## Determination of the strain along [0001] under uniaxial stress at which SrEuTeSe (R3m) attains a specified mean nearest-neighbour distance

At what strain along [0001] under uniaxial stress does the mean nearest-neighbour distance of SrEuTeSe (R3m) reach 3.156 Å, within 0.001 Å? Calculations with PBE in VASP 6.6.1 are used to answer this. The available runs are limited to the settings -4.5, -3, -1.5 and 0 %.

The initial run is made at 0 % and gives 3.162 Å. The value so far is too high. Since stretching a crystal usually moves its atoms apart, the next setting is -3 %, which gives 3.151 Å. A linear estimate from the last two results places the target near -1.6 %. The closest setting that can be used is -1.5 %, which yields 3.156 Å. The result meets the target within the tolerance, and the search stops here, after three runs.